Here 11 crystals that contain nickel are searched for a maximum atomic spin moment of 3.201 μB, within 0.090 μB. vdW-DF-cx runs in SIESTA take them one after another. Geometries were taken from PBE relaxations done before these calculations. Candidates and their density of states near the Fermi level, from earlier calculations:

| candidate | structure | DOS within 0.2 eV of the Fermi level (states/eV per atom) |
|---|---|---|
| NiPd | Pmmn | 1.68 |
| Fe3Ni4Hg | Pmmm | 0.81 |
| Co3NiB2 | Fmm2 | 1.22 |
| Fe3Co2Ni | P-3m1 | 1.25 |
| Co5NiRu | Cm | 1.49 |
| FeNi | P2/m | 0.82 |
| MnNi3 | Cu3Au type | 1.15 |
| TiAlCoNi | P4mm | 0.96 |
| MnFe4Ni3Pt2 | Pm | 0.73 |
| Fe3Ni2 | Immm | 0.87 |
| CoNiPt | P2/m | 1.19 |

Earlier results for crystals that contain nickel show that a higher density of states near the Fermi level mostly goes with a smaller maximum atomic spin moment. This guides the choice.

FeNi comes first, with a maximum atomic spin moment of 2.662 μB. To bring the value up, the next candidate has a lower density of states near the Fermi level: MnFe4Ni3Pt2 (0.73 states/eV per atom). It returns 3.254 μB. The search ends here, after two runs. This crystal is the one sought.